I wanted the strain along [001] under uniaxial stress at which FeSe2 (Pnnm) has a minimum direct gap of 0.881 eV, to within 0.005 eV. To find it, I ran LDA (VWN) in FLEUR MaX-R8.1. I used structures that had already been relaxed with PBEsol. Runs are possible at -2, -1, 0, +1 and +2 % and at no other settings.

At 0 % the result is 0.857 eV.
That is too low, and one run does not show which way to go, so I tried +1 %. It gives 0.870 eV.
By a straight line through the two latest results the target lies at about +1.8 %. At +2 %, the closest available, I get 0.883 eV.
+2 % gives 0.883 eV, close enough to 0.881 eV. Done after three runs.